Pressure as a route to a target density in AlBN2 (P3m1)

To find the pressure that brings the density of AlBN2 (P3m1) to 3.425 g/cm³ within 0.005 g/cm³, runs with PBEsol in Quantum ESPRESSO 7.5 are made at several settings. Runs could be performed at 0, 2, 4 and 8 GPa and at no other settings.

To begin with, a run at 0 GPa gives 3.324 g/cm³. The value so far was too low. Since pressure raises the density, the next run moved to 4 GPa, which gave 3.376 g/cm³. By a linear estimate from the last two runs, the target lies at about 7.8 GPa. At 8 GPa, the nearest setting available, the value is 3.426 g/cm³. That result is within the tolerance, and no further runs were needed.

Below, each of the runs described in this section is listed in the order in which it was made.

| pressure (GPa) | density (g/cm³) |
|---|---|
| 0 | 3.324 |
| 4 | 3.376 |
| 8 | 3.426 |